# Choice of strain along [001] under uniaxial stress for a target band gap in SrTiO3 (Amm2)

The task in this entry is to find the strain along [001] under uniaxial stress at which the band gap of SrTiO3 (Amm2) comes to 1.998 eV, with a tolerance of 0.020 eV. I use PBEsol in GPAW. I can only run calculations at the following settings: -3, 0, +1.5 and +3 %.

The first run, at 0 %, gives 1.895 eV.

This lies too low, but from one point I cannot tell which way the setting should move. A second run at +3 % gives 2.050 eV.

A linear estimate from the last two runs puts the target near +2.0 %. I run at +1.5 %, the closest available setting, and get 1.969 eV.

The target of 1.998 eV lies between the results for +1.5 % and +3 %, which are neighbouring settings, but neither result is within the tolerance. The closest is +1.5 %, with 1.969 eV. A straight line between the two results reaches the target at about +2.0 %.